This search targets a volume per atom of 13.60 Å³ (within 0.02 Å³) for W3MoO12 (I4mm), varying the biaxial strain in the (001) plane. All runs use PBEsol in VASP 6.6.1. Runs can be performed at -3, -2, -1 and 0 %, but not at any intermediate setting.

The first calculation, at −2 %, yields 13.67 Å³.

The value we have is too high, and stretching a crystal usually gives it more volume. This places the next run at −3 %, which returns 13.60 Å³.

This lies within the tolerance, which completes the search.